Among 11 films with (010) faces, we searched for one with an ionisation energy of 5.07 eV to within 0.10 eV. Each candidate was calculated in turn with PBE as implemented in GPAW. Before these calculations, the structures were relaxed with LDA, which is a different method.

Previous calculations give the band gap of all candidates. They are summarised in the table that follows.

| candidate | crystal structure | film | band gap (eV) |
|---|---|---|---|
| Si2N2O(010) | Cmc2_1 | 11.0 Å | 3.3 |
| GaIn2AsP2(010) | Imm2 | 12.2 Å | 1.1 |
| ZnCd2Te2Se(010) | Imm2 | 10.9 Å | 1.2 |
| Mg2CdHg2Te3S2(010) | Cm | 4.4 Å | 2.3 |
| ZrHfO4(010) | Pc | 15.0 Å | 3.5 |
| ZnCdSb3I(010) | Cc | 10.0 Å | 0.4 |
| Ta2O5(010) | Cmmm | 19.4 Å | 1.0 |
| Al2Ga3P5(010) | Cm | 7.7 Å | 1.3 |
| HfSiO4(010) | Cmmm | 12.9 Å | 1.7 |
| Ge2Sb2Se5(010) | Cm | 5.6 Å | 0.9 |
| GaAl3As4(010) | Cm | 9.9 Å | 1.5 |

Earlier results for films with (010) faces show that those with a larger band gap mostly have a higher ionisation energy. This trend guides the choice of candidates.

We started with ZnCdSb3I(010), which gave 4.57 eV.

To raise the result, the next candidate needed a larger band gap. Ge2Sb2Se5(010), with 0.9 eV, gave 4.35 eV.

With Ge2Sb2Se5(010), the result moved away from the target. This shows that the band gap is not the whole story. To raise the result, the next candidate needed a larger band gap. HfSiO4(010), with 1.7 eV, gave 7.18 eV.

Drawing a straight line through the last two results gives a band gap of about 1.1 eV for the target. We chose GaIn2AsP2(010), at 1.1 eV, and obtained 4.95 eV.

The last two results define a straight line that reaches the target at a band gap of about 1.1 eV. The nearest remaining candidate, ZnCd2Te2Se(010) with 1.2 eV, gave 5.10 eV.

It is therefore the crystal that was looked for. The search required five runs.